The target is an effective hole mass of 1.0 mₑ, within 0.1 mₑ, among 11 crystals of four elements. Each candidate is calculated in turn with PBEsol, using GPAW 26.7.0 with local orbitals. All structures were first relaxed with r2SCAN.

From earlier calculations, the minimum direct gap of every candidate is already known:

| candidate | minimum direct gap (eV) |
|---|---|
| Zr2SiSnO8 (Imm2) | 2.23 |
| Si2GeSnO8 (C2) | 3.42 |
| ZnCd2Te2Se (Imm2) | 0.50 |
| LiGa2CuSe4 (I-4) | 0.88 |
| Zn2Cd2Se3S (Pm) | 0.81 |
| MgZnHgS3 (P3m1) | 0.75 |
| Hf2SiSnO8 (Imm2) | 2.36 |
| Ti2SiSnO8 (Imm2) | 1.43 |
| AlAgSnTe4 (I-4) | 0.78 |
| HfTiGe2O8 (C2/m) | 1.25 |
| Si2SnCO8 (C2) | 2.96 |

For crystals of four elements, earlier results show that the effective hole mass is mostly larger where the minimum direct gap is larger. This rule guides which candidate comes next.

For Zr2SiSnO8, the first candidate, the calculation gives 1.8 mₑ.

Too high a value calls for a smaller minimum direct gap. The candidate Ti2SiSnO8, with 1.43 eV, is calculated next and gives 1.7 mₑ.

With the result too high, Zn2Cd2Se3S is chosen for its smaller minimum direct gap of 0.81 eV. It returns 0.2 mₑ.

On a straight line through the previous two results, the target falls at a minimum direct gap of about 1.14 eV. Next is HfTiGe2O8 (1.25 eV), giving 1.7 mₑ.

A straight line through the last two results puts the target at a minimum direct gap of about 1.04 eV. Of the remaining candidates, LiGa2CuSe4 comes nearest (0.88 eV) and gives 0.4 mₑ.

After five runs, the search ends without a match. The guiding rule and the values obtained place the minimum direct gap of the wanted crystal between 0.88 eV and 1.25 eV, yet no candidate left untried has a value in this interval. Closest was LiGa2CuSe4, with 0.4 mₑ.